The task was to determine at which share of Li replaced by Cs LiBr (rock salt) has a lattice parameter a of 6.668 Å to within 0.090 Å. I answered it with PBEsol runs in VASP. Only the settings 0, 25, 50, 75 and 100 % are open to me for calculations.

Starting point: 100 %, result 7.201 Å.

Because the first result was too high at the extreme setting, only one side of the range is left to search. I took 75 % next and obtained 6.990 Å.

The value moved the right way, but not enough. The next run, at 25 %, gave 6.287 Å.

From a straight line through the last two runs I expected the target near 52 %. The run at 50 %, the nearest setting, gave 6.709 Å.

The result lies within the tolerance of the target, so no further runs are needed.